**Screening crystals of 5 elements for a target band gap**

One of 9 crystals of 5 elements is wanted with a band gap of 0.706 eV, within 0.100 eV. Candidates are calculated one at a time with PW91, using SIESTA 5.4.2. These calculations started from structures already relaxed with PBE.

Each candidate comes with a known mean atomic mass, collected in the table below.

| candidate | structure | mean atomic mass (u) |
|---|---|---|
| Ta2Nb2Al10CuAg | I4/mmm | 62 |
| ZrHfSiGeO8 | I-4 | 42 |
| CsCrAsPTe7 | P1 | 108 |
| BaSrZrHfO6 | F-43m | 59 |
| Ba4ZnCd3Se4O4 | Pm | 83 |
| BaSrHfTiO6 | F-43m | 55 |
| BaSrHfSnO6 | F-43m | 62 |
| NaLaZrTiO6 | P2/m | 40 |
| Ba4Zn3CdSe4O4 | Pm | 77 |

Among crystals of 5 elements, the mean atomic mass and the band gap tend to move in opposite directions in earlier results, so a higher mean atomic mass points to a smaller band gap. This helps decide where to look. The search starts with BaSrHfTiO6, which gives 2.411 eV. Since the value is above the target, the search moves to a crystal with a higher mean atomic mass, namely Ba4Zn3CdSe4O4 (77 u), which gives 0.647 eV. This time the result is 0.647 eV, so Ba4Zn3CdSe4O4 meets the target after two runs.